The aim is to find the biaxial strain in the (0001) plane at which the isotopically pure lattice thermal conductivity at 300 K of ZnS (wurtzite) reaches 26.7 W/(m K), within 0.6 W/(m K). This is determined with PET-OMat-S calculations in UPET 0.3.1. Runs are available at -0.8, 0, +0.8 and +1.6 % and at no intermediate or further settings.

Starting at -0.8 %, the calculated value is 38.1 W/(m K). The first run used a setting at one end of the available range, and the result was too high. Only settings on one side are therefore left, and 0 % was run next. It gave 35.2 W/(m K). Continuing in the same direction to +1.6 % gives 26.4 W/(m K), as the previous step was too short. At +1.6 %, the result of 26.4 W/(m K) meets the target of 26.7 W/(m K). In total three runs were needed.